**Setting the ionisation energy of NaCl (rock salt) by adjusting the thickness of a film with (110) faces**

Here I determine the thickness of a film with (110) faces at which NaCl (rock salt) reaches an ionisation energy of 7.299 eV, within 0.007 eV, by calculation with HSE06@PBE in GPAW. All structures were first relaxed with PBEsol, and I used them as they were. The settings available to me are 4, 7.9, 11.9 and 15.8 Å, and nothing in between.

A first run at 4 Å yields 7.528 eV.
Starting from the extreme setting gave a value that is too high, so I move inward to 11.9 Å. The result is 7.297 eV.
The result lies within the tolerance, and I end the search.